The question is at which biaxial strain in the (0001) plane the Fermi velocity of TiTaSi2 (R-3m) comes to 4.143 ×10⁵ m/s, within 0.010 ×10⁵ m/s. It was answered by calculations with PBEsol using CP2K. The settings available for the runs are limited to -3, -2, -1 and 0 %.

A first run was made at 0 % and gave 4.105 ×10⁵ m/s. Since the first run, at the outermost setting, gave too low a value, only one direction was left open. Accordingly, -2 % was examined next, and 4.243 ×10⁵ m/s was obtained. According to a straight line through the two latest results, the target lies at about -0.6 %. At -1 %, the nearest possible setting, 4.141 ×10⁵ m/s was obtained. This lies within the tolerance, and the search was ended after three runs.